# Finding the biaxial strain in the (001) plane that gives Mg4SiSnO8 (F-43m) a wanted density

I ask at which biaxial strain in the (001) plane the density of Mg4SiSnO8 (F-43m) reaches 4.215 g/cm³, within 0.005 g/cm³, and answer it with SevenNet-0 calculations in SevenNet 0.13.0. Only the settings -2.4, -1.6, -0.8 and 0 % are open to calculation.

The run at 0 % comes first and gives 4.118 g/cm³. Because stretching a crystal usually lowers its density, a value that is too low tells me which side to search. I choose -0.8 % and obtain 4.151 g/cm³. A straight line through the last two runs reaches the target at about -2.35 %. The nearest setting available is -2.4 %, which gives 4.214 g/cm³. This meets the target of 4.215 g/cm³ within the tolerance, so no further run is needed.